**Finding a crystal with a set formation energy among crystals of space group Immm**

Among 9 crystals of space group Immm, we look for one with a formation energy of -2.294 eV/atom, to within 0.070 eV/atom. Calculations use PBE in GPAW, one candidate per run. The candidates and their volume per atom, as found in earlier calculations, are these:

\begin{tabular}{lr}
\hline
candidate & volume per atom (Å³) \\
\hline
ZrHfB4 & 10.1 \\
ZrNbSi2 & 17.0 \\
Mg4CdO5 & 10.5 \\
SiGeSn2O8 & 10.7 \\
TiTa2C3 & 10.9 \\
HfTa2C3 & 11.6 \\
ZrSi2SnO8 & 10.4 \\
InNi2Sb & 16.4 \\
ZrTa2C3 & 11.7 \\
\hline
\end{tabular}

For crystals of space group Immm, earlier results show that the formation energy is mostly higher where the volume per atom is larger. We let this guide the search.

The first candidate is HfTa2C3, with a formation energy of -0.791 eV/atom. The last value is too high. A smaller volume per atom points to ZrSi2SnO8, at 10.4 Å³, which gives -2.370 eV/atom. The linear estimate from the last two results points to a volume per atom near 10.5 Å³. The nearest remaining crystal is Mg4CdO5 (10.5 Å³), which gives -2.290 eV/atom. The value is within the tolerance, so the search ends with this crystal after three runs.